Using PBEsol in Quantum ESPRESSO, we search for the biaxial strain in the (001) plane that gives InB3N4 (P-43m) a Young's modulus of 389.4 GPa, within 1.0 GPa. The choice is limited to -0.75, 0, +0.75 and +1.5 %, because runs were possible only at these settings.

The search begins at 0 %, and the result there is 382.0 GPa. The value is too low. Since a single run does not show the direction, a second run follows at +0.75 %, giving 374.3 GPa. A linear estimate from the last two runs puts the target at about -0.72 %, so the next run is at -0.75 %, the nearest setting available. It gives 389.0 GPa. This is within the tolerance, so the search ended after three runs.